# The maximum zone-centre phonon frequency without LO shift of MgZnO2 (P3m1) as the biaxial strain in the (0001) plane is varied

We want to know the biaxial strain in the (0001) plane for which the maximum zone-centre phonon frequency without LO shift of MgZnO2 (P3m1) comes to 497.4 cm⁻¹ within 1.0 cm⁻¹. Calculations with PET-OMat-S, carried out in UPET 0.3.1, will tell us. You are limited to the settings -1, 0, +1 and +2 %, and no runs can be made at values in between.

A first run at 0 % gives a value of 516.4 cm⁻¹. The value lies above the target. Since one run does not show the direction, we try -1 % next, which gives 525.0 cm⁻¹. A straight line through the last two runs reaches the target at about +2.2 %. The nearest available setting is +2 %, and it gives 498.1 cm⁻¹. This result is within the tolerance, which completes the search.